The share of Ni replaced by Pt is varied for Al3Ni2Ru (Cmmm). The aim is a density of states near the Fermi level of 0.376 states/eV per atom, with a tolerance of 0.004 states/eV per atom. CP2K computes each run with PBEsol. All structures had been relaxed with r2SCAN before this step. The search is limited to the settings 0, 25, 50, 75 and 100 %.

The search begins at 0 %. This gives 0.406 states/eV per atom. An extreme setting was tried first. The value there is too high. Only one direction is left open. Setting 25 % is run next. It yields 0.394 states/eV per atom. The step helped, but not enough. We continue to 75 %. This gives 0.366 states/eV per atom. The linear estimate from the last two runs is about 57 %. We run the nearest setting, 50 %. The result is 0.378 states/eV per atom. This is within the tolerance. The search ends.